# The pressure required for a chosen lattice parameter a in CdPbS2 (P4/mmm)

At which pressure does the lattice parameter a of CdPbS2 (P4/mmm) come to 3.950 Å, to within 0.005 Å? We answer this question with PET-MAD-S 1.6 calculations in UPET. The admissible settings for a run are 0, 2, 4 and 6 GPa. No other values can be treated.

The calculation at 0 GPa, our starting point, gives 4.058 Å.

Because pressure usually shortens the lattice parameters, a result that is too high tells us on which side of the current setting to look. The next run uses 2 GPa and yields 4.018 Å.

A linear estimate from the last two results places the target near 5.4 GPa. We therefore run at 6 GPa, the nearest setting available, and obtain 3.948 Å.

The result is within the tolerance, so the target of 3.950 Å is met and no further runs are needed.